The question is which of 14 crystals of two elements has an effective hole mass of 1.20 mₑ to within 0.07 mₑ. The effective hole mass is obtained candidate by candidate from r2SCAN calculations in the unnamed plane-wave code.

The following table gives the band gap of every candidate, as found in earlier calculations.

| candidate | structure | band gap (eV) |
|---|---|---|
| MgSe | zinc blende | 3.334 |
| SnO2 | I4_1/amd | 2.334 |
| HgP4 | P2_1/c | 0.826 |
| Cu3P | ReO3 type | 0.589 |
| ZrO2 | Pbcn | 4.856 |
| CdTe | wurtzite | 1.213 |
| ZnO | P4_2/mnm | 1.207 |
| MgS | wurtzite | 4.150 |
| ThO2 | fluorite | 4.910 |
| Na3P | ReO3 type | 0.610 |
| PbTe | rock salt | 1.089 |
| Si11Sn | R3 | 0.573 |
| SnO2 | P4_2/nmc | 1.702 |
| ZnO | rock salt | 1.567 |

Among crystals of two elements, a larger band gap has mostly gone together with a larger effective hole mass in earlier results. This trend, which we apply only within crystals of two elements, guides our choice.

The first candidate is PbTe, whose effective hole mass comes out at 0.12 mₑ.

Since the result is below the target, we turn to a crystal with a larger band gap, namely MgSe (3.334 eV). It gives 0.57 mₑ.

The value is too low. A larger band gap should help, so we take MgS, whose band gap is 4.150 eV, and obtain 0.75 mₑ.

The result is too low, so we pick ThO2, which has a larger band gap of 4.910 eV. Its calculation gives 1.23 mₑ.

This is the crystal we were looking for, so the search ends here after four runs.